Crystals of space group P3m1: a search by mean nearest-neighbour distance

Our task is to find, among 9 crystals of space group P3m1, a crystal whose mean nearest-neighbour distance is 2.658 Å, within 0.030 Å. We use r2SCAN+rVV10 in the unnamed code and calculate one candidate after another. Before we start, the table shows the known mean atomic mass of every candidate.

| candidate | mean atomic mass (u) |
|---|---|
| SnSbBr | 107 |
| W4SeS7 | 87 |
| AlB5As2N4 | 24 |
| In5SbTe7Se2 | 116 |
| Al2In4Sb5P | 96 |
| GaB2SbAs2 | 60 |
| Bi5SbTe3Se3 | 149 |
| HfSi3Ge2C2 | 54 |
| MoSnTe4 | 121 |

Earlier results for crystals of space group P3m1 show that those with a higher mean atomic mass mostly have a larger mean nearest-neighbour distance. We use this to guide our choice.

We begin with In5SbTe7Se2, and the result is 2.897 Å.

The value is above the target. We move to a lower mean atomic mass and pick W4SeS7, with 87 u, which gives 2.418 Å.

Following a straight line through the two latest results, we want a mean atomic mass near 102 u. SnSbBr, with 107 u, is the closest one left. It gives 2.940 Å.

A straight line through the last two results puts the target at a mean atomic mass of about 96 u. Of the crystals left, Al2In4Sb5P comes nearest, with 96 u, and it gives 2.669 Å.

We have found our crystal, so the search is finished.